Identification of a crystal with a specified band gap among crystals of four elements

A band gap of 2.2 eV, within 0.1 eV, is the target of this search among 12 crystals of four elements. For each candidate, the band gap is obtained from a separate LDA calculation in Quantum ESPRESSO 7.5. The crystal structures used here had been relaxed beforehand with r2SCAN. Before the search, the mean atomic mass of each candidate is already available, as shown in the following table.

```
candidate,structure,mean atomic mass (u)
TaNbMo2C2,P3m1,81.6
ZnCd3Te3Se,R3m,108.0
Zr4SeC2S,P-3m1,62.5
LaYAl2O6,I-42m,37.8
Al3GaSbAs3,R3m,62.1
YSc2GaN4,Cmmm,38.1
Ca2ZrPbO6,Fm-3m,47.5
AlIn4Sb3P2,Imm2,91.3
Sr2ZrSnO6,Fm-3m,48.1
HfTi2SiO8,Immm,35.9
AlInAsN,P3m1,57.7
Ba2ZrTiO6,P4/mmm,51.0
```

In earlier results for crystals of four elements, the band gap is mostly smaller when the mean atomic mass is higher. The selection of candidates is based on this.

1. A first calculation is made for TaNbMo2C2, yielding 0.0 eV.
2. This result is below the target, so a crystal with a lower mean atomic mass is taken next: Sr2ZrSnO6, whose mean atomic mass is 48.1 u. It gives 4.1 eV.
3. From the last two results, a linear estimate points to a mean atomic mass of roughly 63.6 u. Among those left, Zr4SeC2S is closest with 62.5 u. It returns 0.0 eV.
4. Drawing a straight line through the last two points, the target should sit near a mean atomic mass of 54.8 u. AlInAsN is nearest among those left, with 57.7 u, and comes out at 0.0 eV.
5. A lower mean atomic mass is sought in the next candidate because the last result lies below the target. This leads to Ba2ZrTiO6, with 51.0 u, which gives 2.2 eV.

The target is thereby met within the tolerance, and this crystal is taken as the one looked for.